Search among crystals that contain silicon for a given minimum direct gap

This search looked for a crystal among 10 crystals that contain silicon whose minimum direct gap came to 0.5 eV within 0.1 eV, calculating each candidate in turn with PBE in FLEUR. Structural relaxation had been carried out earlier with a different method, PBEsol. Each candidate was listed with its mean atomic mass, which was known beforehand.

```
candidate         mean atomic mass (u)
SiSn (R-3m)                       73.4
Si2GeSnO8 (Cmm2)                  31.3
SiC5 (P3m1)                       14.7
Si5Ge3 (Cm)                       44.8
SiSn (R3m)                        73.4
TiSiO4 (Cmmm)                     23.3
TiSiC2 (P6_3mc)                   25.0
Si3GeO8 (Immm)                    23.7
TiSi3C4 (P-4m2)                   22.5
Si4GeC5 (I-4)                     24.5
```

Among crystals that contain silicon, a higher mean atomic mass had mostly gone with a smaller minimum direct gap in earlier results, and the candidates were chosen accordingly.

1. The search started with Si3GeO8, for which the result was 3.9 eV.
2. The result exceeded the target, and SiSn (R-3m), whose mean atomic mass was 73.4 u, was chosen for its higher mean atomic mass. It gave 0.5 eV.

The search ended with SiSn (R-3m), whose result of 0.5 eV met the target. In total, two runs were made.